# Screening crystals that contain aluminium by Young's modulus

Here the goal is a Young's modulus of 46.30 GPa, to within 9.00 GPa, among 11 crystals that contain aluminium. I did the calculations one by one with PET-OMat-S+D3(BJ) in UPET. From earlier calculations I already had the mean nearest-neighbour distance of each candidate:

```
candidate,mean nearest-neighbour distance (Å)
AlGa4N5 (Cm),1.93
Al2Ga5InAs8 (Cm),2.47
AlInAsP (P3m1),2.47
ScAlN2 (C2),2.07
YAlGa2N4 (I-4),1.97
AlGa3Ru2 (C2),2.56
AlInSe3 (R3c),2.56
Al5InP6 (C222),2.37
Al8Te4Se3S (P3m1),2.54
InAlSb2 (R3m),2.71
Al3SbAsP (Cm),2.44
```

Earlier results for crystals that contain aluminium suggest that the Young's modulus is mostly lower when the mean nearest-neighbour distance is larger. That guided my choice.

1. I began with ScAlN2. Its Young's modulus comes out at 392.98 GPa.
2. This is too high, so a crystal with a larger mean nearest-neighbour distance is next: InAlSb2, with 2.71 Å. It gives 52.24 GPa.

This is the one, and the search ends here.